### Search over pressure for a chosen lattice parameter a of ReTeS (P-6m2)

This section looks for the pressure that gives ReTeS (P-6m2) a lattice parameter a of 3.238 Å, within 0.005 Å. All runs use PBE+D3(BJ) in GPAW. Calculations are available only at 0, 2, 4, 6 and 8 GPa.

The first run is at 0 GPa. It gives 3.293 Å. A result that is too high calls for a change of setting. The change is chosen because pressure usually shortens the lattice parameters. 2 GPa is taken next. It yields 3.270 Å.

A linear estimate gives about 4.8 GPa. The run is made at 4 GPa, as close as the settings allow. The result is 3.240 Å. The tolerance is met. The search took three runs in total.